Among 8 crystals of space group Cmcm, I looked for one with a maximum zone-centre phonon frequency without LO shift of 340.75 cm⁻¹, within 30.00 cm⁻¹. I calculated the maximum zone-centre phonon frequency without LO shift with PBE in VASP 6.6.1, one candidate at a time.

For reference, this table shows the volume per atom of each candidate from earlier calculations.

| candidate | volume per atom (Å³) |
|---|---|
| K2AgSb | 35.32 |
| CdSeO4 | 15.25 |
| CsAuSe | 39.54 |
| NaBF4 | 12.63 |
| K2CuSb | 33.49 |
| Li2AgBi | 21.81 |
| Ge3Pb | 28.51 |
| KTaO3 | 20.59 |

The choice of candidates follows earlier results for crystals of space group Cmcm: there, those whose volume per atom is larger mostly have a maximum zone-centre phonon frequency without LO shift that is lower.

I calculated Ge3Pb first. The result was 241.80 cm⁻¹. Too low. I picked Li2AgBi next, with a smaller volume per atom of 21.81 Å³, and obtained 340.22 cm⁻¹. With this result within the tolerance, the search is over after two runs, and this is the crystal I was after.